## The mean nearest-neighbour distance of Ga2CdGeN4 (I-4) as the biaxial strain in the (001) plane is varied

Our question concerns Ga2CdGeN4 (I-4): what biaxial strain in the (001) plane brings its mean nearest-neighbour distance to 1.958 Å, give or take 0.001 Å? To find out, we run SevenNet-l3i5 calculations in SevenNet 0.13.0. Only -1.5, -0.75, 0, +0.75 and +1.5 % are available as settings for the runs, and any answer must be chosen from among them.

At 0 %, where we start, the calculation gives 1.966 Å. Since the value is too high and stretching a crystal usually moves its atoms apart, there is no need to test settings on the other side. The next run, at -0.75 %, produces 1.962 Å.

Fitting a straight line through the last two runs, we expect the target at about -1.50 %, so the next run is at -1.5 %, the nearest possible setting. It gives 1.958 Å. This result is within the tolerance, which completes the search.